At which pressure does the lattice parameter a of HfRhGe (P-62m) come to 6.688 Å, to within 0.005 Å? Calculations with PET-OMat-S in UPET 0.3.1 are used to find out. Calculations are available only at the following settings: 0, 2, 4, 6 and 8 GPa.

At 0 GPa, the calculated value is 6.713 Å. The current result is too high. Since pressure usually shortens the lattice parameters, the next run uses 4 GPa, on the side this indicates. It gives 6.662 Å. A straight line through the last two points meets the target at about 2.0 GPa, so the next run is at 2 GPa, the nearest available setting. It gives 6.687 Å. The deviation from the target is within the tolerance, which ends the search.